The task is to find the strain along [0001] under uniaxial stress at which the Fermi velocity of ZnSiSb2 (P3m1) reaches 3.918 ×10⁵ m/s, within 0.020 ×10⁵ m/s. PBE calculations in GPAW provide the answer. The available runs cover 0, +1.2, +2.4 and +3.6 % and no settings in between.

The first run, at 0 %, gives 3.830 ×10⁵ m/s. The first run takes the outermost setting and undershoots the target. With settings available on one side only, +2.4 % comes next and produces 4.047 ×10⁵ m/s. The straight line through the two latest runs hits the target at about +1.0 %. We take +1.2 %, the nearest setting, and obtain 3.929 ×10⁵ m/s. The target is met at +1.2 %, where the value is 3.929 ×10⁵ m/s. The search uses three runs.